**Finding a crystal with a specified volume per atom among crystals of space group P-62m**

Which of 10 crystals of space group P-62m has a volume per atom of 15.030 Å³, within 0.200 Å³? This was determined by calculating the volume per atom of one candidate at a time in VASP with MS2. The known values of mean atomic mass for all candidates are given in the following table.

| candidate | mean atomic mass (u) |
|---|---|
| TaMoSi | 102 |
| PdIrGe | 124 |
| HfO | 97 |
| PdPtGe | 125 |
| TiO | 32 |
| HfMoSi | 101 |
| ZrO | 54 |
| NbMoSi | 72 |
| VO | 33 |
| Lu3Ga5Ni | 104 |

The choice was guided by a trend seen in earlier results for crystals of space group P-62m: a higher mean atomic mass mostly comes with a larger volume per atom.

For PdIrGe, taken as the first candidate, 14.813 Å³ is obtained. Too low a value is obtained, so the search moves to a higher mean atomic mass. PdPtGe, at 125 u, gives 15.023 Å³. This is therefore the crystal that was being looked for, with the target of 15.030 Å³ met within tolerance.